Task: find the biaxial strain in the (100) plane at which the minimum direct gap of InAlN2 (Cm) reaches 1.42 eV, within 0.02 eV. Calculations use r2SCAN in VASP 6.6.1. The calculations cover -1.2, 0, +1.2 and +2.4 %. No other settings are available.

The first run is at 0 %. It gives 1.64 eV. Too high. The direction is not yet known. A probe at +1.2 % gives 1.54 eV. A linear estimate puts the target near +2.6 %. The run at +2.4 %, the nearest available, gives 1.43 eV. That meets the target of 1.42 eV within the tolerance. No further runs are needed.